# Locating a crystal of specified formation energy among crystals that contain copper

The 11 crystals that contain copper considered here are calculated one at a time with PBEsol in VASP, until one gives a formation energy of −0.15 eV/atom within 0.03 eV/atom.

The mean atomic mass of each candidate is already known and is listed below.

| candidate | structure | mean atomic mass (u) |
|---|---|---|
| Ba3SrCu4O8 | Cm | 55.1 |
| CaCuAs | P4/nmm | 59.5 |
| CaCuH3 | cubic perovskite | 21.3 |
| In2NiCu | C2/m | 88.0 |
| Al5NiCu | R3m | 36.7 |
| Ni4CuAgSb2 | Pm | 81.2 |
| YScCu2 | Heusler | 65.2 |
| VCu2Ge | P4/mmm | 62.7 |
| InCu4Sn | F-43m | 81.3 |
| Cu6TeSe3S2 | P3m1 | 67.5 |
| AlGaCo2Cu2Ru2 | P4mm | 68.0 |

In earlier results for crystals that contain copper, those with a higher mean atomic mass have mostly shown a higher formation energy. The search makes use of this.

For Ba3SrCu4O8, the first candidate, the formation energy comes out at −1.76 eV/atom.

The value lies below the target, so In2NiCu, whose mean atomic mass of 88.0 u is higher, is calculated next, giving −0.14 eV/atom.

With −0.14 eV/atom, In2NiCu satisfies the target of −0.15 eV/atom, after two runs.